The task is to find the pressure at which WMoS4 (Pmma) has a lattice parameter c of 5.4393 Å, to within 0.0030 Å. The lattice parameter c is calculated with PBE+D3(BJ) in the unnamed plane-wave code. We are restricted to runs at 0, 1, 2, 3 and 4 GPa.

At 0 GPa, the first calculation gives 5.4611 Å. It is known that pressure usually shortens the lattice parameters. Since the value so far is too high, this points the search toward 2 GPa, and that setting gives 5.4312 Å.

The linear estimate from the last two runs is about 1.5 GPa. The closest setting we can use is 1 GPa, and there the result is 5.4459 Å. No setting meets the target. The target of 5.4393 Å falls between the results for 1 GPa and 2 GPa, two neighbouring settings, yet both miss it by more than the tolerance. The nearest result comes from 1 GPa, at 5.4459 Å, and a straight line between the two gives roughly 1.4 GPa.